Among 14 indium-doped crystals that contain germanium, one with a substitution energy of 0.8 eV within 0.1 eV is sought. Candidates are calculated one after another using PET-OMat-S in UPET.

Values of distance to the site's neighbours for the candidates, obtained in earlier calculations, are collected in the table below.

```
candidate,crystal structure,defect,mean distance to neighbours (Å)
SiGe3O8,P2/m,"In-doped, cell of 48 atoms",2.1022
Cu2GeO4,I4_1/amd,"In-doped, cell of 28 atoms",2.0841
Si5GeSnC5,R3,"In-doped, cell of 24 atoms",2.1853
Ge5Sn,P3m1,"In-doped, cell of 24 atoms",2.6235
CaGe2,P6_3mc,"In-doped, cell of 24 atoms",2.6812
Ge3N4,P6_3/m,"In-doped, cell of 28 atoms",2.0615
Cu2GeSe3,Imm2,"In-doped, cell of 30 atoms",2.6363
Si3Ge,Pmc2_1,"In-doped, cell of 32 atoms",2.5579
Zn2SiGeAs4,I-4,"In-doped, cell of 32 atoms",2.6101
GeO2,Pbcn,"In-doped, cell of 24 atoms",2.1228
Ge2SiN4,Cc,"In-doped, cell of 28 atoms",2.0759
CdCu2GeTe4,I-42m,"In-doped, cell of 40 atoms",2.8778
SiGe,Cm,"In-doped, cell of 30 atoms",2.5981
HfGeO4,Cmmm,"In-doped, cell of 24 atoms",2.1820
```

For indium-doped crystals that contain germanium, previous results show a lower substitution energy in most cases where the distance to the site's neighbours is larger. This relation directs the search.

The initial calculation, for In-doped Zn2SiGeAs4, yields 0.3 eV.

A result below the target calls for a crystal with a smaller distance to the site's neighbours. The next candidate, In-doped SiGe (2.5981 Å), gives 0.8 eV.

This crystal thus meets the target of 0.8 eV within the tolerance and ends the search after two runs.